Which of the crystals that contain carbon has the wanted Young's modulus

The task is to pick from 14 crystals that contain carbon one whose Young's modulus is 429 GPa, to within 10 GPa. I run PET-OMat-S calculations in UPET 0.3.1 for one candidate after another.

The table below shows the volume per atom for every candidate, taken from earlier calculations.

```
candidate,volume per atom (Å³)
Y6AlGaC2 (P4/mmm),23.096
HfTi2C2N (I4mm),10.871
TaWCN (P-6),11.467
Ti3C2F (P-4m2),11.590
Ge3C (Cm),17.491
NbSi4C5 (P3m1),11.268
Ta2MoC3 (P-3m1),10.963
Si2C (Fd-3m),11.300
Fe3HgC (Pm-3m),11.842
Hf2C (CdI2 type),16.568
Si7C (Pm),17.484
LuScC3N6 (Cm),11.691
HfSiC2 (R3m),13.342
Hf2Ti2CN3 (R3m),10.898
```

I choose using a trend from earlier results for crystals that contain carbon: where the volume per atom is larger, the Young's modulus is mostly lower.

The first candidate is Ti3C2F. Its Young's modulus is 135 GPa. The value is too low, so the next candidate is HfTi2C2N, with a smaller volume per atom of 10.871 Å³. It yields 424 GPa. That matches the target of 429 GPa within the tolerance, so I stop here.